### Tuning the mean nearest-neighbour distance of Pd (fcc) by varying the thickness of a film with (001) faces

At which thickness of a film with (001) faces does the mean nearest-neighbour distance of Pd (fcc) come to 2.715 Å, within 0.001 Å? This is found out here by a series of calculations with PBEsol, carried out in VASP. Calculations can be run only at the following settings: 5.8, 9.7, 13.6 and 17.4 Å.

The first run is made at 17.4 Å, and a value of 2.728 Å is obtained. The first run was made at an end of the range, and the value obtained was too high. Only the settings on one side therefore remain, so 9.7 Å is tried next. It gives 2.719 Å.

Moving in the same direction as before, the next run is made at 5.8 Å. This is done because the last step went the right way but not far enough. It gives 2.715 Å. The target is therefore met within the tolerance, and the search ends here after three runs.

In the following table, the runs are shown in the sequence in which they were made.

```
thickness (Å)  mean nearest-neighbour distance (Å)
17.4                                         2.728
9.7                                          2.719
5.8                                          2.715
```